### PbSe (rock salt): setting the Poisson's ratio by share of Se replaced by Te

We look for the share of Se replaced by Te that gives PbSe (rock salt) a Poisson's ratio of 0.2602, to within 0.0008. Each run is a rev-vdW-DF2 calculation in VASP 6.6.1. The choice of settings is fixed. Calculations can be done at 0, 25, 50, 75 and 100 %, and at no other values.

First try: 100 %. This gives 0.2480. The first run used the setting at one end of the range. Its result was too low. Only settings on one side remain, so 75 % comes next. It gives 0.2534. Next comes a linear estimate. The last two runs point to about 44 %. At 50 %, the closest setting, the result is 0.2583. The change helped, but the target is not reached yet. Next is 25 %, further along. It gives 0.2625. No setting meets the tolerance. The target of 0.2602 lies between the results for 25 % and 50 %, which are neighbours. Neither is close enough. The closest is 50 %, with 0.2583. A straight line between the two results reaches the target at about 39 %.

The next table collects the runs described above. Their order is the order in which they were made.

```
share replaced (%)	Poisson's ratio
100	0.2480
75	0.2534
50	0.2583
25	0.2625
```